Selection by electron affinity from films that contain carbon

I ask which of 9 films that contain carbon has an electron affinity of 2.73 eV, within 0.07 eV, and calculate the electron affinity for one candidate at a time with r2SCAN in VASP. The structures used here had been relaxed beforehand with PBE, not with the method of the calculations themselves.

I list the band gap of each candidate as found in earlier calculations.

```
candidate        crystal structure              film  band gap (eV)
Si3GeC2(100)                  Imm2             6.5 Å            0.5
Al2CO(11-20)                 P-6m2             6.9 Å            2.6
SiC(110)               zinc blende  12.4 Å, H-capped            2.2
GePb3C2(11-20)                P3m1             4.0 Å            0.6
YIrC2(110)                    Amm2             8.5 Å            0.4
Li3LaSeC(11-20)               P3m1            10.1 Å            1.2
SnC(110)               zinc blende   9.0 Å, H-capped            2.0
In2TeC(11-20)                  R3m             8.0 Å            0.8
SiGe2Sn3C6(010)                 Cm            15.3 Å            0.6
```

Earlier results for films that contain carbon show that those with a larger band gap mostly have a smaller electron affinity, and I use this to guide the choice. Beginning with GePb3C2(11-20), I get 4.17 eV. The value exceeds the target. Next comes SiC(110), with a larger band gap of 2.2 eV, and it gives 3.07 eV. That is too high, so I turn to a crystal with a larger band gap: Al2CO(11-20), whose band gap is 2.6 eV. It gives 2.74 eV. This is the crystal I was looking for.